**Matching a wanted longitudinal speed of sound among crystals of space group Pm-3m**

We look among 13 crystals of space group Pm-3m for a longitudinal speed of sound of 4.931 km/s, within 0.200 km/s. The longitudinal speed of sound is computed for a single candidate at a time, using PBEsol in GPAW. The mean nearest-neighbour distance of every candidate is already known from earlier calculations. Here they are.

| candidate | mean nearest-neighbour distance (Å) |
|---|---|
| LuTi3H8 | 1.93 |
| Ca4SeO3 | 2.58 |
| Zr3HfN4 | 2.27 |
| MgCo3C | 2.02 |
| Ca3BiN | 2.63 |
| Sr3BiAs | 3.14 |
| Sc3AlN4 | 2.19 |
| Ge4Te3S | 2.89 |
| Y3InN | 2.57 |
| Cs3AgCl4 | 3.31 |
| ZnCo3C | 2.00 |
| Hf3InN4 | 2.28 |
| Ca3PbO | 2.60 |

A rule of thumb guides the next pick. In earlier results for crystals of space group Pm-3m, those with a larger mean nearest-neighbour distance mostly have a lower longitudinal speed of sound.

We start with Hf3InN4. The result is 5.699 km/s. That is too high. So the next crystal should have a larger mean nearest-neighbour distance. We pick Y3InN, with 2.57 Å. It gives 5.568 km/s. The result is above the target. We turn to a crystal with a larger mean nearest-neighbour distance: Ca3BiN, at 2.63 Å. Its result is 5.041 km/s. This is the crystal the search was looking for.